The search covers 10 crystals that contain magnesium and stops at one whose formation energy is -0.64 eV/atom, within 0.05 eV/atom. Calculations use WC in SIESTA 5.4.2, one candidate per run. The known mean atomic mass of the candidates is as follows.

<table>
<tr><th>candidate</th><th>structure</th><th>mean atomic mass (u)</th></tr>
<tr><td>MgIn2S4</td><td>spinel</td><td>54.6</td></tr>
<tr><td>Mg2Zn2Te3Se</td><td>Pmm2</td><td>80.1</td></tr>
<tr><td>Mg2ZnCuO4</td><td>R3m</td><td>30.2</td></tr>
<tr><td>MgZn2O3</td><td>I-4m2</td><td>33.8</td></tr>
<tr><td>MgZrN2</td><td>R-3m</td><td>35.9</td></tr>
<tr><td>MgGeN2</td><td>R3m</td><td>31.2</td></tr>
<tr><td>CaMgAsI</td><td>Pmm2</td><td>66.6</td></tr>
<tr><td>MgZnO2</td><td>Cm</td><td>30.4</td></tr>
<tr><td>KMg4AsO3</td><td>P-6m2</td><td>28.8</td></tr>
<tr><td>Mg3Cd3Se5S</td><td>P3m1</td><td>69.8</td></tr>
</table>

The choice of candidate follows a trend from earlier results for crystals that contain magnesium: where the mean atomic mass is higher, the formation energy is mostly higher as well.

1. The first candidate is MgZn2O3, with a formation energy of -1.93 eV/atom.
2. To raise the result, the search moves to a higher mean atomic mass, choosing Mg2Zn2Te3Se (80.1 u). Its result is -0.63 eV/atom.

That is within the tolerance, which ends the search with this crystal.